**Screening crystals that contain barium for a target formation energy**

Among 9 crystals that contain barium, the search looks for one whose formation energy comes to -2.2389 eV/atom, give or take 0.0900 eV/atom, calculating candidates one by one with PBE in Quantum ESPRESSO.

What earlier calculations tell us about the volume per atom of the candidates is summarised in this table.

| candidate | structure | volume per atom (Å³) |
|---|---|---|
| Ba2ScTaS6 | R-3 | 24.126 |
| BaIn4Si3 | P4/mmm | 26.343 |
| Ba2ZrTaO6 | P4/mmm | 14.576 |
| BaSrCrBiS6 | F-43m | 25.061 |
| Ba2HfO4 | I4/mmm | 16.916 |
| BaSrCa2Nb4O12 | I4mm | 13.492 |
| Ba2SnO4 | Pbam | 17.484 |
| Ba2TiPbO6 | P4mm | 14.948 |
| Ba2Zr2N3F3 | P-4m2 | 16.165 |

Among crystals that contain barium, the volume per atom and the formation energy tend to rise together in earlier results, so a larger volume per atom points to a higher formation energy. This helps decide where to look.

1. The search starts with Ba2ScTaS6, which gives -1.7131 eV/atom.
2. The value lies above the target. A smaller volume per atom is needed, and Ba2SnO4, with 17.484 Å³, gives -2.2045 eV/atom.

The result sits close enough to the target to settle the matter, and the search ends with this crystal after two runs.